Task: among 16 point defects in crystals that contain sulfur, find one with a change in volume per atom of -4.2 % (tolerance 0.2 %). Method: PBE+D3(BJ), in the unnamed plane-wave code, one candidate per run. Earlier calculations give the following values of distance to the site's neighbours for the candidates.

```
candidate   crystal structure                      defect  mean distance to neighbours (Å)
WMoSe2S2                P-6m2   F-doped, cell of 24 atoms                           2.2912
W3MoS8                   Imm2  Sb-doped, cell of 48 atoms                           2.5455
TaMo3S8                 P-6m2                     12.5% N                           2.0351
Ga3InSe3S                P3m1                     3.7% Cd                           2.6124
NbWS4                   P-6m2                      25% Ta                           2.4461
ZrPtSe2S2               P-3m1  Sb-doped, cell of 48 atoms                           2.9196
NbW2Se2S4                  Cm   I-doped, cell of 27 atoms                           2.7005
TaMo3Se2S6                 Pm  Br-doped, cell of 24 atoms                           2.6045
W3MoTe4S4                  Pm   P-doped, cell of 24 atoms                           2.4200
Ge5Se3S7                 P3m1                    3.57% Cl                           2.6242
NbWMo2S8                   Cm  Bi-doped, cell of 24 atoms                           2.9377
ScVSe2S2                 P3m1  As-doped, cell of 24 atoms                           2.4951
WTeS                      R3m  Cl-doped, cell of 36 atoms                           2.5080
Ti2VSe2S4                P3m1  Sb-doped, cell of 36 atoms                           2.8690
NbWSe2S2                P-6m2   I-doped, cell of 24 atoms                           2.7648
GaIn3S4                  P3m1  Hg-doped, cell of 32 atoms                           2.6216
```

Earlier results for point defects in crystals that contain sulfur show that those with a larger distance to the site's neighbours mostly have a larger change in volume per atom. This guides the choice among the candidates. First, I-doped NbW2Se2S4. Result: 4.0 %. The result exceeds the target. Next: TaMo3S8 with 12.5% N, whose distance to the site's neighbours is smaller (2.0351 Å). Result: -4.3 %. The result matches the target -4.2 %, so this is the crystal looked for. The search stops after two runs.